### SnO2 (rutile) and pressure: a step-by-step search for a wanted band gap

Our question is at what pressure the band gap of SnO2 (rutile) reaches 0.8 eV, allowing a tolerance of 0.1 eV. To answer it, we run calculations with PBE in VASP. Only 0, 4, 8 and 12 GPa are available as settings for the runs, and any answer must be chosen from among them.

Our first calculation, at 12 GPa, yields 1.3 eV. Since the first run sat at the edge of the available settings and its value was too high, all remaining candidates lie on one side. Of these, 4 GPa comes next, and it gives 0.8 eV. This is close enough to 0.8 eV to count as a match, so no further runs are needed. In total we made two runs.